## Tuning the ionisation energy of TeI (single layer) by biaxial strain in its plane

Find the biaxial strain in its plane at which TeI (single layer) has an ionisation energy of 5.810 eV, within 0.006 eV. The runs use HSE06@PBE in GPAW 26.7.0. Structures: relaxed with PBEsol before the calculations reported here. The search is restricted to -1.5, -0.75, 0, +0.75 and +1.5 %, since no other settings can be run.

The first run, at +1.5 %, gives 5.893 eV. Too high already at the end setting: this leaves only the settings on one side. Trying 0 % next gives 5.825 eV. Still short of the target in the right direction, we move further to -0.75 %. It yields 5.797 eV. Result: no setting found. The neighbours -0.75 % and 0 % bracket 5.810 eV, both outside the tolerance, and -0.75 % comes closer, at 5.797 eV. Interpolating linearly, 5.810 eV would be reached at about -0.40 %.